## Finding the right biaxial strain in the (0001) plane for a target strain normal to the plane of TiAs (P6_3/mmc)

For TiAs (P6_3/mmc), which biaxial strain in the (0001) plane brings the strain normal to the plane to 2.1 %, give or take 0.2 %? We find out by running PET-OMat-S in UPET 0.3.1. Only the settings -2, -1, +1 and +2 % can actually be computed here.

At +1 %, the first result is −0.9 %. We are too low at the moment. Recall that a crystal that is stretched in a plane usually gets thinner across it. Following that, we try −2 % next, which gives 2.0 %. This is within the tolerance, and no further runs are needed.